The question here is at which pressure the density of TaVWN3 (Amm2) reaches 13.173 g/cm³, within 0.020 g/cm³, and we answer it with PBEsol calculations in Quantum ESPRESSO. Keep in mind, though, that runs are possible at 0, 1.5, 3 and 6 GPa and nowhere in between.

First we try 0 GPa. That gives 13.027 g/cm³. The value so far is too low, and since pressure raises the density, the next setting to try is 3 GPa, which gives 13.132 g/cm³. The last step helped but fell short, so the next run is at 6 GPa, further along. It gives 13.234 g/cm³. The target of 13.173 g/cm³ lies between the results for the neighbouring settings 3 GPa and 6 GPa, and since there is nothing available between them and neither result is within the tolerance, no setting meets the target. The closest is 3 GPa, with 13.132 g/cm³. A straight line between the two would hit the target at about 4.2 GPa.